# Determination of the biaxial strain in the (001) plane that sets the in-plane stress of AlGa2As3 (I-4m2)

Calculations with GFN1-xTB in tblite 0.8.0 determine which biaxial strain in the (001) plane brings the in-plane stress of AlGa2As3 (I-4m2) to -1.03 GPa, within 0.20 GPa. The available settings are restricted to -2.4, -1.2, +1.2 and +2.4 %.

At -2.4 %, the first calculation yields -2.18 GPa. With the result too low, the search turns to the side indicated by physics: more stretching needs more tensile stress. Accordingly, +1.2 % is run next and returns 0.91 GPa. By a linear estimate through the last two points, the target lies at about -1.1 %. The next run uses -1.2 % and yields -1.03 GPa. The value is within the tolerance. The search ends.